Target density for Zr3SiO8 (P-43m): a search over share of Zr replaced by Hf

Using MACE-MPA-0+D3(BJ) in MACE 0.3.16, I look for the share of Zr replaced by Hf at which Zr3SiO8 (P-43m) reaches a density of 5.35 g/cm³, within 0.20 g/cm³. I can run calculations only at the following settings: 0, 16.7, 50, 83.3 and 100 %.

Run one, at 100 %: 9.18 g/cm³. My first run used the setting at one end of the range, and its result came out too high. That leaves only settings on one side, so I ran 83.3 % next, which gives 8.54 g/cm³. A straight line through the last two runs reaches the target at about 0 %. The nearest available setting is 0 %, which gives 5.47 g/cm³. It matches the target of 5.35 g/cm³ within the tolerance. Search complete.

Table of runs, in order of execution:

| share replaced (%) | density (g/cm³) |
|---|---|
| 100 | 9.18 |
| 83.3 | 8.54 |
| 0 | 5.47 |